## Matching a required effective hole mass within a set of crystals that contain scandium

Which of 12 crystals that contain scandium has an effective hole mass of 1.06 mₑ, within 0.08 mₑ? Candidates were calculated one at a time using PBEsol in Quantum ESPRESSO. The table below records the minimum direct gap of each candidate, as obtained in earlier calculations.

| candidate | structure | minimum direct gap (eV) |
|---|---|---|
| ScAlAsN | P3m1 | 1.613 |
| Sc2TaNbO8 | Immm | 2.312 |
| Sc2Ga3InN6 | P-3m1 | 1.694 |
| Sc2AsN | Cm | 1.083 |
| ScAl2B2N5 | R3m | 2.791 |
| ScGaB2N4 | P-42m | 2.494 |
| ScAl2InN4 | R-3m | 2.307 |
| YSc3Al2N6 | Cm | 2.495 |
| Sc2AsPO8 | I-4m2 | 4.093 |
| LaScAl2O6 | Imm2 | 3.736 |
| ScGaIn4N6 | Cm | 0.927 |
| YSc3B4O12 | R32 | 4.797 |

The choice was guided by earlier results for crystals that contain scandium, among which a larger minimum direct gap mostly went with a larger effective hole mass.

1. The initial candidate, ScAlAsN, yielded an effective hole mass of 0.30 mₑ.
2. Too low. The next candidate, ScAl2B2N5, had a larger minimum direct gap (2.791 eV) and gave 0.79 mₑ.
3. The last two results, joined by a straight line, indicated a minimum direct gap of roughly 3.440 eV. The next candidate was LaScAl2O6 (3.736 eV), giving 1.10 mₑ.

The requirement was met, and no further crystals were examined.